## Identification of a crystal with a target volume per atom among crystals of two elements

The question to be answered is which of 9 crystals of two elements has a volume per atom of 12.36 Å³, within 0.60 Å³. The volume per atom is calculated for one candidate at a time with PBE in VASP.

The search is guided by the mean atomic mass, which is known for each candidate and given in the table below.

| candidate | mean atomic mass (u) |
|---|---|
| MoAs3 (Cu3Au type) | 80.18 |
| Si2B3 (P-4m2) | 17.72 |
| PbO (Pca2_1) | 111.60 |
| HfC (rock salt) | 95.25 |
| IrS (P4/mmm) | 112.14 |
| Cs5O3 (Pm-3m) | 89.07 |
| Si4N (I-43m) | 25.27 |
| NaB5 (P6/mmm) | 12.84 |
| BSe (rock salt) | 44.89 |

Among crystals of two elements, a higher mean atomic mass has mostly been found to go with a larger volume per atom. The choice of candidates is guided accordingly. The first candidate is MoAs3, and its volume per atom is found to be 17.56 Å³. As the result is too high, BSe is taken next, its mean atomic mass of 44.89 u being lower. The calculation gives 12.94 Å³. This crystal is therefore the one sought, and the search is ended.